For TaNb3C4 (Cmmm), we look for the biaxial strain in the (001) plane giving a density of 9.48 g/cm³, accepting results within 0.03 g/cm³. The calculations use PBE in VASP. Runs are possible at -2, -1, 0, +1 and +2 % and at no other setting.

We start at 0 %, which gives 9.36 g/cm³. At this point the result is too low. It is known that stretching a crystal usually lowers its density, so the search moves to -2 %, obtaining 9.63 g/cm³. A linear estimate from the last two results puts the target at roughly -0.9 %, so the next run is at -1 %. It gives 9.50 g/cm³. With this value inside the tolerance, the workflow finishes.